**Searching crystals that contain niobium for a target density of states near the Fermi level**

Which of these 12 crystals that contain niobium has a density of states near the Fermi level of 0.595 states/eV per atom, give or take 0.020 states/eV per atom? We go through them one by one, computing the density of states near the Fermi level with HISS in the unnamed code. The starting point is a set of structures relaxed with r2SCAN, a different method from the one behind these results.

Here is the mean atomic mass for each candidate, known before we start:

```
candidate   structure  mean atomic mass (u)
Ti2NbWSi4        Pmm2                  60.6
NbAl5Ni2       I4/mmm                  43.2
Ti3Nb3Si4        Amm2                  53.5
NbWSi2C4         P3m1                  47.6
NbW2Si6          Fmmm                  69.9
ZrNb3Al2C2       P3m1                  56.0
TaNb4Mo5       P4/mmm                 103.2
Nb8Au          I4/mmm                 104.5
NbV2WSi4         Pmm2                  61.4
Nb4MoCN4         P3m1                  53.6
Ta2Nb2VN5       P-6m2                  66.9
NbIr           P4/mmm                 142.6
```

Among earlier results for crystals that contain niobium, those with a higher mean atomic mass mostly have a higher density of states near the Fermi level, so that is what guides the choice here.

Beginning with NbV2WSi4, we get a density of states near the Fermi level of 0.367 states/eV per atom.

Since that is too low, TaNb4Mo5, with a higher mean atomic mass of 103.2 u, is next. Result: 0.602 states/eV per atom.

The result for TaNb4Mo5 is 0.602 states/eV per atom, close enough to 0.595 states/eV per atom, and that took two runs in total.